Among 12 crystals that contain zirconium, the aim is one with an electronic permittivity of 4.843, within 0.200. Candidates are calculated one after another with r2SCAN+D3(BJ)-ATM in the unnamed code. Earlier calculations already give the band gap of every candidate. They are listed below.

```
candidate,band gap (eV)
ZrHfP2I2 (Pm),1.9
ZrTi3N4O2 (Amm2),1.1
Sr2ZrTiO6 (I4/m),3.1
ZrTiN2O (I4mm),1.4
Zr2SiGeO8 (I-4m2),5.3
Zr2TiZn3N6 (P31m),2.0
ZrHfO4 (I-4m2),4.6
ZrZnN2 (P3m1),2.5
SrZrO3 (I4/mcm),4.3
Zr3TiN4O2 (Amm2),1.6
Zr3Ge3N8 (Imm2),1.2
BaZrO3 (I4/mcm),3.8
```

Among crystals that contain zirconium, a larger band gap has mostly gone with a lower electronic permittivity in earlier results. That guided the choice here. For ZrHfP2I2, the first candidate, the result is 9.380. The result is above the target, so I took ZrHfO4, with a larger band gap of 4.6 eV. It gives 3.998. A linear estimate through the last two results puts the band gap at about 4.2 eV. The nearest remaining crystal, SrZrO3 at 4.3 eV, gives 4.248. The linear estimate from the last two results is a band gap of about 3.6 eV. The closest remaining candidate is BaZrO3, at 3.8 eV, giving 4.484. A straight line through the last two results puts the target at a band gap of about 3.0 eV. Of those left, Sr2ZrTiO6 comes nearest (3.1 eV), and it gives 4.838. This is the crystal I was looking for, so the search ends here.